Which of 16 crystals that contain zinc has a volume per atom of 24.952 Å³, to within 0.600 Å³? Each candidate is calculated in turn with LDA in CP2K 2026.2.

The mean atomic mass of each candidate is already known and is listed below.

<table>
<tr><th>candidate</th><th>mean atomic mass (u)</th></tr>
<tr><td>ZnCd2Hg3Te3S3 (Cm)</td><td>114.25</td></tr>
<tr><td>Mg2Zn3S5 (R3m)</td><td>40.51</td></tr>
<tr><td>ZnSnTe2 (R-3m)</td><td>109.82</td></tr>
<tr><td>MgZn3Te2Se2 (P3m1)</td><td>79.20</td></tr>
<tr><td>ZnHgS2 (P6_3mc)</td><td>82.52</td></tr>
<tr><td>Zn2Cd4Se3S3 (P3m1)</td><td>76.12</td></tr>
<tr><td>Zn2TeSe (R-3m)</td><td>84.33</td></tr>
<tr><td>Zn3HgSeS3 (P3m1)</td><td>71.49</td></tr>
<tr><td>ZnTe (P6_422)</td><td>96.49</td></tr>
<tr><td>Zn4SeS3 (Cm)</td><td>54.58</td></tr>
<tr><td>Zn5TeSe2S2 (I-4m2)</td><td>67.66</td></tr>
<tr><td>Zn2CdO3 (Imm2)</td><td>48.53</td></tr>
<tr><td>MgZn2O3 (Cm)</td><td>33.84</td></tr>
<tr><td>CdZnS2 (P3m1)</td><td>60.48</td></tr>
<tr><td>ZnGa2S4 (I-4)</td><td>47.58</td></tr>
<tr><td>Mg2ZnHgO4 (P4/mmm)</td><td>47.32</td></tr>
</table>

Among crystals that contain zinc, a higher mean atomic mass has mostly gone with a larger volume per atom in earlier results. The search uses this to pick the next candidate.

1. The search starts with Zn2TeSe, which gives 20.087 Å³.
2. Too low, so ZnSnTe2 is chosen next for its higher mean atomic mass of 109.82 u. Its result is 26.021 Å³.
3. A straight line through the last two results puts the target at a mean atomic mass of about 105.23 u. Of the candidates left, ZnTe comes nearest (96.49 u), and it gives 24.689 Å³.

This is the crystal being sought, so the search ends here.